Among 11 crystals of space group P3m1, the aim was to find one with a Fermi velocity of 3.1 ×10⁵ m/s within 0.1 ×10⁵ m/s. The Fermi velocity was calculated for one candidate at a time with PBE in Quantum ESPRESSO 7.5. Prior to these calculations, the structures were relaxed with PBEsol.

The following table gives the mean atomic mass of each candidate, which was available beforehand.

| candidate | mean atomic mass (u) |
|---|---|
| RhIr2Mo | 146 |
| Co2NiRu | 69 |
| MnCoRu2 | 79 |
| MnCoPt2 | 126 |
| InBSb2 | 92 |
| FeCo2Ni | 58 |
| CuPtIr | 150 |
| TiWCN | 64 |
| Cu2NCl | 44 |
| TaRuCN | 77 |
| Mn2PCl | 44 |

Earlier results for crystals of space group P3m1 had shown a tendency for those with a higher mean atomic mass to have a higher Fermi velocity as well, and the search made use of this.

The first candidate was InBSb2, for which the Fermi velocity came out as 4.8 ×10⁵ m/s.

The next candidate, Cu2NCl, was chosen for its lower mean atomic mass of 44 u, because the previous value was too high. It gave 2.2 ×10⁵ m/s.

The result was too low, so a crystal with a higher mean atomic mass was chosen next: MnCoRu2, with a mean atomic mass of 79 u. It gave 3.3 ×10⁵ m/s.

Since the value exceeded the target, the next candidate had a lower mean atomic mass. This was Co2NiRu (69 u), which gave 2.8 ×10⁵ m/s.

A straight line through the last two results placed the target at a mean atomic mass of about 75 u. Of the remaining candidates, TaRuCN came closest (77 u) and gave 3.1 ×10⁵ m/s.

With this result, the crystal that was looked for had been found.